Matching a target density in Sb (R-3m) by varying the biaxial strain in the (0001) plane

The question here is at which biaxial strain in the (0001) plane the density of Sb (R-3m) reaches 6.857 g/cm³, within 0.005 g/cm³. We answer it with PET-OMAD-S calculations in UPET. The calculations are restricted to the following settings: -1.5, -1, -0.5 and 0 %.

The first run, at 0 %, gives 6.793 g/cm³. With the value too low, the choice of the next setting follows from the fact that stretching a crystal usually lowers its density. Accordingly, -1 % is tried next, and it yields 6.860 g/cm³. The result is close enough to the target of 6.857 g/cm³, and the search stops after two runs.